Finding the strain along [1-100] under uniaxial stress that gives MoTeS (R3m) a chosen minimum direct gap

For MoTeS (R3m), the minimum direct gap depends on the strain along [1-100] under uniaxial stress. The search seeks a minimum direct gap of 1.77 eV, within 0.01 eV. The calculations use GPAW with HSE06@PBE. Structure relaxation was done earlier, with r2SCAN+D3(BJ). The possible settings are -1, 0, +1 and +2 %. Values between them were not calculated.

At 0 %, the first result is 1.88 eV. This exceeds the target. A second run is needed to find the direction. At +2 %, the value is 1.77 eV. This is within the tolerance, and the search ended.